Sought: the share of Ce replaced by La that gives Ce (fcc) a density of 7.18 g/cm³ ± 0.10 g/cm³. Method: PBEsol. Program: VASP 6.6.1. Calculations are available only at 0, 12.5, 75 and 100 %.

Starting at 75 %, the value obtained is 7.48 g/cm³.

The result lies above the target. To find out which way the value moves, a run at 100 % is made, giving 6.85 g/cm³. The search ends without a match. Settings 75 % and 100 % are neighbours and their results enclose 7.18 g/cm³, yet both fall outside the tolerance. Closest: 75 %, 7.48 g/cm³. Interpolated setting for the target: about 87 %.